Target: a Debye temperature of 885 K within 20 K for ScS (rock salt). Variable: share of S replaced by N. Calculations: PET-OMAD-S, UPET 0.3.1. Only the settings 0, 25, 75 and 100 % are available for calculation.

At 25 %, the first run gives 587 K. The result falls short of the target. To find the direction, a second run is made at 75 %, giving 801 K. The last two runs, joined by a straight line, put the target near 95 %. Run at 100 %, the closest available: 891 K. This is close enough to the target, and the search ends here after three runs.